Question: at which pressure does the Debye temperature of TiPtGe (half-Heusler) reach 321.38 K, within 0.70 K? Calculations with PET-OMAD-S in UPET 0.3.1 answer it. Only the settings 0, 3, 6 and 12 GPa are available for runs.

Starting at 3 GPa, the result is 315.14 K. The result falls short of the target. A second run, at 12 GPa, shows the direction and gives 323.07 K. The target lies between the results at 3 GPa and 12 GPa, so the next run is at 6 GPa. It gives 320.97 K. This matches the target of 321.38 K within the tolerance, so the search ends after three runs. Interpolating between the runs gives about 7.17 GPa for exactly 321.38 K.